At which biaxial strain in its plane the mean nearest-neighbour distance of Bi5SbTe9 (single layer) comes to 3.064 Å, within 0.001 Å, is settled here by calculations with PBEsol in VASP. Within this work, runs are possible at -1, -0.5, 0, +0.5 and +1 % and at no other settings.

The first run, at 0 %, gives 3.055 Å. It is known that stretching a crystal usually moves its atoms apart. With the present value too low, the next run therefore uses +0.5 %, which yields 3.059 Å. A straight line through the last two runs reaches the target at about +1.12 %. The nearest available setting is +1 %, and it gives 3.064 Å. Since this result is close enough to the target of 3.064 Å, the search ends.